### W2Se3S (P3m1): strain along [1-100] under uniaxial stress for a specified band gap

This search finds the strain along [1-100] under uniaxial stress for which W2Se3S (P3m1) reaches a band gap of 1.068 eV, with a tolerance of 0.006 eV. Runs use r2SCAN+D3(BJ) in the unnamed plane-wave code. Only the following settings are available for runs: -0.75, 0, +0.75 and +1.5 %.

Run 1 is at 0 %: 1.050 eV. This is too low, and one run does not show which direction raises it. A second run at -0.75 % gives 1.065 eV. The target is met within the tolerance, which ends the search.